This section searches for the share of Zn replaced by Mg that gives Zn4SeS3 (Amm2) a lattice parameter c of 11.3280 Å, with a tolerance of 0.0200 Å. All runs use MACE-MPA-0+D3(BJ), as implemented in MACE. Calculations are available only at 0, 25, 50 and 75 %.

The search begins at 50 %, with a result of 11.1970 Å. The value is below the target. Since a single run gives no direction, a second run follows at 25 %, with 11.0352 Å. A straight line through the last two runs reaches the target at about 70 %. The nearest available setting is 75 %, which gives 11.3166 Å. This run is within the tolerance, and the search concludes after three runs.

All runs from this section are summarized below in chronological order.

```
share replaced (%),c (Å)
50,11.1970
25,11.0352
75,11.3166
```